**Data on BSbO4 (I-4): band gap versus thickness of a film with (100) faces**

This section follows a search for the thickness of a film with (100) faces that brings the band gap of BSbO4 (I-4) to 3.8 eV, with a tolerance of 0.1 eV, based on rSCAN runs in VASP 6.6.1. The geometries were taken from an earlier relaxation with r2SCAN. Runs are available at 4.8, 7.2, 9.6 and 12 Å and at no other settings, which means the setting in question can only be one of these.

The search begins at 12 Å, where the result is 2.9 eV. With the first run placed at an extreme setting and its result too low, the remaining choices all lay on one side of it. The search therefore continued with 9.6 Å, and the result there was 3.1 eV. The change went the right way but fell short, and a run further along, at 7.2 Å, yields 3.3 eV. Continuing in the same direction, the next run at 4.8 Å gives 3.9 eV. The result is within the tolerance of the target, which concludes the search.